Minimum direct gap across crystals of space group Pmm2: finding a crystal with a set value

Problem: which of 11 crystals of space group Pmm2 has a minimum direct gap of 2.6 eV, within 0.1 eV? The minimum direct gap is calculated for one candidate at a time with PBEsol in Quantum ESPRESSO. Here are the candidates together with their mean nearest-neighbour distance, taken from earlier calculations.

```
candidate    mean nearest-neighbour distance (Å)
KLaTi2O6                                  2.0859
AlGa3P4                                   2.3559
LiHf2AlO6                                 1.9653
ZrSnPb2O6                                 2.1291
Pb4Te2SeS                                 3.0308
ZnCdSeS                                   2.4178
Ca2LaNbO6                                 2.0421
Al6Sb5P                                   2.5647
Zn2Cd4Te5Se                               2.6885
Ca2NbBiO6                                 2.0415
BaHf2SnO6                                 2.1577
```

Here we rely on earlier results for crystals of space group Pmm2, in which a larger mean nearest-neighbour distance mostly goes together with a smaller minimum direct gap.

We begin with ZrSnPb2O6 and obtain 2.4 eV. As the value falls short of the target, the next candidate should have a smaller mean nearest-neighbour distance. This is Ca2LaNbO6, at 2.0421 Å, which gives 2.6 eV. Here we have found the crystal in question, and no further run is needed.